# Zn4Te3Se (R3m): setting the uniaxial stress by changing the strain along [0001] under uniaxial stress

This search looks for the strain along [0001] under uniaxial stress at which the uniaxial stress of Zn4Te3Se (R3m) comes to -1.14 GPa, within 0.10 GPa. Each run uses PBE in VASP. Only the values -1.5, -0.75, +0.75 and +1.5 % can be sampled in the calculations.

The search begins at -0.75 %, which gives -0.58 GPa.

The value so far is too high. We know that more stretching needs more tensile stress. The next run therefore used -1.5 %. It gave -1.15 GPa.

This meets the target of -1.14 GPa within the tolerance. The search ends.

Between the runs, an interpolation puts the exact value of -1.14 GPa at about -1.487 %.